### Searching crystals that contain hafnium for a crystal of given minimum direct gap

The task is to find which of 9 crystals that contain hafnium reaches a minimum direct gap of 5.5 eV ±0.3 eV. Candidates are run one by one with GLLB-SC in GPAW. The structures were relaxed with PBE beforehand. Known mean atomic mass of each candidate:

| candidate | structure | mean atomic mass (u) |
|---|---|---|
| Zr3HfO8 | I-42m | 48.35 |
| SrHfO3 | I4/mcm | 62.82 |
| Li8HfO6 | R-3 | 22.00 |
| HfSe2 | P4_2/nmc | 112.14 |
| Hf3Si3N8 | Pm | 52.27 |
| HfTi3O8 | P2 | 37.51 |
| Ba2HfTiO6 | Pmm2 | 59.70 |
| Hf2PdPtSiGe | Pmm2 | 126.53 |
| HfSiO4 | F-43m | 45.10 |

The choice uses a trend from earlier results for crystals that contain hafnium: where the mean atomic mass is higher, the minimum direct gap is mostly smaller.

1. HfSiO4 goes first and gives a minimum direct gap of 9.5 eV.
2. Since the value is too high, the next candidate is SrHfO3, whose mean atomic mass is higher (62.82 u). Result: 7.2 eV.
3. Above the target. A higher mean atomic mass is tried with HfSe2 (112.14 u), which gives 0.9 eV.

Result: nothing found. To reach 5.5 eV, the crystal would need a mean atomic mass in the range 62.82 u to 112.14 u, judging by the runs so far and the search rule. None of the candidates not yet tried lies there. The closest was SrHfO3, with 7.2 eV.